The aim was to find the strain along [010] under uniaxial stress at which ZrHfCo4Si4 (Cmmm) has a volume per atom of 13.37 Å³, to within 0.02 Å³, using PBE calculations in Quantum ESPRESSO. Calculations are available only at -3, -1.5, 0, +1.5 and +3 %, so the answer is limited to these settings.

A first calculation at −3 % yields 13.31 Å³.

It is known that stretching a crystal usually gives it more volume. As the value so far is too low, the search turned to −1.5 %, where the result was 13.37 Å³. With this the target of 13.37 Å³ is met within the tolerance, and the search is complete.